# Searching crystals of space group R3m for a wanted effective electron mass

I am looking for a crystal among 10 crystals of space group R3m whose effective electron mass is 0.446 mₑ, within 0.010 mₑ. Each candidate is calculated in turn with PBEsol+D3 in SIESTA 5.4.2. Earlier calculations already give the minimum direct gap for every candidate. These values are collected in the following table.

```
candidate,minimum direct gap (eV)
Al3In2As3P2,0.971
In2SeS,0.427
Mg2Zn3O5,1.467
SiSnC2,2.082
Al2SeS,2.358
ZnCd3SeS3,1.265
MgZn4SeS4,1.869
InBiTeSe2,1.059
AlInAs2,0.665
SiPbCS,0.475
```

Earlier results for crystals of space group R3m show that those with a larger minimum direct gap mostly have a larger effective electron mass. This guides the choice of the next candidate.

1. Mg2Zn3O5 is calculated first and gives 0.226 mₑ.
2. The result is below the target. I turn to a crystal with a larger minimum direct gap, Al2SeS (2.358 eV), which gives 0.440 mₑ.

That matches the target of 0.446 mₑ, and the search stops after two runs.